We have 10 crystals of space group R-3m that contain lead. We want one whose density of states near the Fermi level is 1.1 states/eV per atom, give or take 0.1 states/eV per atom. The density of states near the Fermi level comes from PBE calculations in SIESTA, one crystal after another. Each candidate's mean nearest-neighbour distance has been calculated before. The values are listed below.

| candidate | mean nearest-neighbour distance (Å) |
|---|---|
| GaHg2PtPb2 | 2.93 |
| GaPb | 3.27 |
| AlPb | 3.28 |
| Ca3La3CdPb | 3.56 |
| AgAuPb6 | 3.21 |
| TiPbN2 | 2.27 |
| Li4Mg2SnPb | 2.91 |
| Li4Cd2SnPb | 2.90 |
| Li6ScPb | 2.83 |
| Li4Zn2SnPb | 2.79 |

Earlier results for crystals of space group R-3m that contain lead show that a larger mean nearest-neighbour distance mostly goes with a higher density of states near the Fermi level. This guides the choice.

We start with GaHg2PtPb2. The result is 0.4 states/eV per atom. Since the result is too low, we choose a crystal with a larger mean nearest-neighbour distance. This is Ca3La3CdPb, at 3.56 Å. Its result is 1.1 states/eV per atom. This is the crystal we wanted. It took two runs.